# Worked example: finding the biaxial strain in the (0001) plane at which CaMg2As2 (P-3m1) reaches a chosen volume per atom

In this exercise we ask at which biaxial strain in the (0001) plane the volume per atom of CaMg2As2 (P-3m1) reaches 23.16 Å³, within 0.04 Å³. We answer it with PET-OMat-S+D3(BJ) calculations in UPET. The available settings are limited to -0.8, 0, +0.8 and +1.6 %.

Our first try is at 0 %, and it comes out at 22.63 Å³. The value so far is too low. Since stretching a crystal usually gives it more volume, the next setting should be +1.6 %. It gives 23.13 Å³. The result falls within the tolerance, so the search is finished after two runs.